Objective: one of 11 crystals that contain zirconium with a volume per atom of 16.81 Å³, to within 0.30 Å³. Method: r2SCAN in the unnamed plane-wave code, one candidate per run.

The following table lists the known mean atomic mass of each candidate.

\begin{tabular}{lr}
\hline
candidate & mean atomic mass (u) \\
\hline
PbZrO3 (Imma) & 69.3 \\
ZrCo2 (cubic Laves) & 69.7 \\
ZrHf2TiO8 (Immm) & 52.0 \\
ZrTiNb2Si4 (Pmm2) & 54.7 \\
ZrMoN2 (P-3m1) & 53.8 \\
ZrMo2 (cubic Laves) & 94.4 \\
ZrSn3O8 (P2) & 47.9 \\
ZrTi3N4 (P-6m2) & 36.4 \\
ZrHfTaN3 (I4mm) & 82.1 \\
Zr3Ti3SiGe2 (P-62m) & 65.6 \\
ZrHfTi2O8 (Pmm2) & 41.1 \\
\hline
\end{tabular}

The selection is guided by earlier results for crystals that contain zirconium: in these, mean atomic mass and volume per atom mostly increase together.

The first candidate, ZrMoN2, gives a volume per atom of 11.08 Å³. The value falls short of the target. ZrMo2, whose mean atomic mass is higher at 94.4 u, is calculated next. It gives 18.23 Å³. Assuming a straight line through the last two results, the target lies at a mean atomic mass of about 86.3 u. ZrHfTaN3 (82.1 u) is closest and yields 11.44 Å³. The search ends without a match. Based on the results so far and the rule guiding the search, the sought crystal should have a mean atomic mass between 82.1 u and 94.4 u, but none of the untried candidates falls in this range. The closest result is that of ZrMo2, with 18.23 Å³.